The task is to find the biaxial strain in the (001) plane at which HfTi3O8 (Cm) has a minimum direct gap of 3.26 eV, to within 0.01 eV. The minimum direct gap is calculated with PBEsol in VASP 6.6.1. Calculations can only be carried out at the following settings: -3.6, -2.4, -1.2 and 0 %.

At 0 %, the first calculation gives 3.00 eV. Next comes -2.4 %, which gives 3.18 eV. It is chosen because the first run, made at the extreme setting, gave a value that was too low, so only settings on the opposite side are left to try.

A straight line through the last two runs reaches the target at about -3.5 %. The nearest available setting is -3.6 %, which gives 3.26 eV. Since this value lies within the tolerance, no further run is needed.

The runs described so far are summarised in the following table, in the order they were made.

| strain (%) | minimum direct gap (eV) |
|---|---|
| 0 | 3.00 |
| -2.4 | 3.18 |
| -3.6 | 3.26 |